The aim is to find the biaxial strain in the (0001) plane at which CuCl (wurtzite) has a maximum zone-centre phonon frequency without LO shift of 250.0 cm⁻¹, to within 0.5 cm⁻¹. Calculations use PW91 in SIESTA 5.4.2. We can run the calculation at -1, -0.5, 0, +0.5 and +1 %, but not at any other setting.

Starting from 0 %, the calculation returns 244.1 cm⁻¹. This is too low, and one run does not show which way to go. A second run at +0.5 % gives 241.8 cm⁻¹. A straight line through the last two runs reaches the target at about -1.28 %. The nearest available setting is -1 %, which gives 250.2 cm⁻¹. That meets the target of 250.0 cm⁻¹ within the tolerance. The search ends after three runs.